**Matching a target maximum zone-centre phonon frequency without LO shift within crystals of four elements**

The search covers 11 crystals of four elements for a maximum zone-centre phonon frequency without LO shift of 375.93 cm⁻¹, within 20.00 cm⁻¹. Each candidate is run separately with MACE-MPA-0 in MACE.

Earlier calculations already provide the mean nearest-neighbour distances of the candidates, shown here:

```
candidate,structure,mean nearest-neighbour distance (Å)
CoPtRuSi6,I4mm,2.382
Hf2Ti3CrN6,P-6,2.026
TaNb3P3C,R3m,2.398
CsRbICl,P4mm,3.430
Na2VBiO6,R3,2.018
HfGe2SnO8,I-4m2,1.826
BaReBiSb,I4/mmm,3.033
NaLiNbO2,P3m1,2.158
LaScAl2O6,Imm2,1.977
Al2Ni2CuIr,P-4m2,2.460
Na2YAgBr6,Fm-3m,3.032
```

Since a larger mean nearest-neighbour distance has mostly meant a lower maximum zone-centre phonon frequency without LO shift for crystals of four elements in earlier results, the next candidate is picked by its mean nearest-neighbour distance.

1. First candidate: Hf2Ti3CrN6, with a maximum zone-centre phonon frequency without LO shift of 600.27 cm⁻¹.
2. To come down, the next choice is Al2Ni2CuIr, whose mean nearest-neighbour distance of 2.460 Å is larger. It gives 366.24 cm⁻¹.

Al2Ni2CuIr gives 366.24 cm⁻¹ and meets the target, after two runs.